Out of 11 crystals that contain oxygen, the goal is one with an elastic constant C12 of 19 GPa, within 2 GPa. Candidates are calculated one after another with PBEsol in the unnamed code.

For each candidate, the volume per atom is known from earlier work. The table lists them.

| candidate | volume per atom (Å³) |
|---|---|
| Ca3ZnO4 (P4/mmm) | 12.6 |
| CsAuO (I4/mmm) | 26.1 |
| La3SnO (Pm-3m) | 24.9 |
| ZnO (P4_2/mnm) | 12.3 |
| Ba2ZrPbO6 (Fm-3m) | 15.1 |
| Sn2As2O7 (Fd-3m) | 12.2 |
| BaScBO3F2 (P-62c) | 12.7 |
| BaGe2PbO6 (P4/mmm) | 11.6 |
| Ba2Fe2Se2Cl2O (I4/mmm) | 21.2 |
| K3Ta2NbO9 (P4/mmm) | 12.7 |
| CaTi2PbO6 (P4mm) | 12.1 |

Looking at earlier results for crystals that contain oxygen, the ones with a larger volume per atom mostly show a lower elastic constant C12, so the volume per atom serves as a guide in the choice.

First up is BaScBO3F2, with an elastic constant C12 of 75 GPa. We are above the target, so I chose La3SnO, which has a larger volume per atom (24.9 Å³). The calculation gives 47 GPa. That is too high, so the next candidate should have a larger volume per atom: CsAuO, with 26.1 Å³. It gives 19 GPa. So this crystal is the one, found after three runs.